Biaxial strain in the (0001) plane required for a given mean nearest-neighbour distance of SiS2 (CdI2 type)

For SiS2 (CdI2 type), the biaxial strain in the (0001) plane was sought at which the mean nearest-neighbour distance equals 2.34 Å to within 0.01 Å, using SIESTA with LDA. Of all conceivable settings, runs are possible only at -1.5, 0, +1.5 and +3 %.

At +1.5 %, the first calculation yielded 2.32 Å. Because stretching a crystal usually moves its atoms apart, a result that is too low indicates on which side the next setting lies. +3 % was therefore run, giving 2.34 Å. The target of 2.34 Å is thereby met within the tolerance, and the search was stopped.